The goal is a crystal with a density of 4.70 g/cm³, within 0.30 g/cm³, from among 13 crystals with the zinc-blende structure. Each candidate is computed separately using PBEsol in VASP. The mean atomic mass of each candidate is already known and is listed below.

| candidate | mean atomic mass (u) |
|---|---|
| HfB | 94.65 |
| MgSe | 51.64 |
| AgCl | 71.66 |
| NaH | 12.00 |
| MoSe | 87.46 |
| SrO | 51.81 |
| KCl | 37.27 |
| BiS | 120.52 |
| MgTe | 75.95 |
| MgO | 20.15 |
| InP | 72.90 |
| MgS | 28.18 |
| BBi | 109.89 |

Earlier results for crystals with the zinc-blende structure show that those with a higher mean atomic mass mostly have a higher density. This guides the choice.

The calculation for MgSe, the first candidate, yields 3.28 g/cm³.

This is too low, so a crystal with a higher mean atomic mass is next: AgCl, with 71.66 u. It gives 4.68 g/cm³.

The search is complete. This crystal is the one that was looked for.